# Hunting through crystals that contain zirconium for a target effective electron mass

I had 9 crystals that contain zirconium and wanted one with an effective electron mass of 1.873 mₑ, give or take 0.020 mₑ. Using PBEsol in VASP 6.6.1, I calculated the effective electron mass for one candidate after another.

For each candidate, the band gap is known from earlier calculations. Here are the values.

\begin{tabular}{lrr}
\hline
candidate & structure & band gap (eV) \\
\hline
BaZrAl2O6 & P2\_1/m & 2.2 \\
Zr3Ge3N8 & C2 & 1.5 \\
ZrSi3Ge2N8 & C2 & 1.8 \\
ZrHfO4 & P4/nbm & 3.8 \\
MgZrHfO5 & Amm2 & 4.5 \\
ZrTiPb2O6 & R3m & 2.5 \\
Zr4HfO10 & I4/mmm & 3.3 \\
Li2ZrSiO5 & P4/nmm & 4.7 \\
ZrPdGe & half-Heusler & 0.7 \\
\hline
\end{tabular}

To pick the next candidate, I leaned on a pattern seen in earlier results for crystals that contain zirconium: where the band gap is larger, the effective electron mass is mostly larger as well.

I began with Zr4HfO10 and got 0.796 mₑ.

Since the value is too low, I chose MgZrHfO5, with a band gap of 4.5 eV, which is larger. The result is 1.868 mₑ.

This is the crystal I was looking for, and the search ends after two runs.